## Picking a crystal by its shear modulus from crystals with the cubic perovskite structure

Which of 10 crystals with the cubic perovskite structure has a shear modulus of 13.2 GPa, within 3.0 GPa? I calculate the shear modulus with MACE-MPA-0 in MACE 0.3.16, one candidate at a time. The table below lists the mean nearest-neighbour distance of each candidate, taken from earlier calculations.

<table>
<tr><th>candidate</th><th>mean nearest-neighbour distance (Å)</th></tr>
<tr><td>YTiO3</td><td>2.111</td></tr>
<tr><td>ZrSnO3</td><td>2.267</td></tr>
<tr><td>MgTiO3</td><td>2.083</td></tr>
<tr><td>AlGaO3</td><td>2.010</td></tr>
<tr><td>AlBiO3</td><td>2.061</td></tr>
<tr><td>SrTaO3</td><td>2.199</td></tr>
<tr><td>CsGaCl3</td><td>2.832</td></tr>
<tr><td>ScAgO3</td><td>2.169</td></tr>
<tr><td>AlSbO3</td><td>2.054</td></tr>
<tr><td>CsPbBr3</td><td>3.255</td></tr>
</table>

Among crystals with the cubic perovskite structure, earlier results show that a larger mean nearest-neighbour distance mostly comes with a lower shear modulus. So I use the mean nearest-neighbour distance to decide which candidate to try. I start with SrTaO3. The calculation gives 71.4 GPa. This is too high, so I take a crystal with a larger mean nearest-neighbour distance next: CsGaCl3, whose mean nearest-neighbour distance is 2.832 Å. It gives 12.7 GPa. With this result I have found the crystal I was looking for.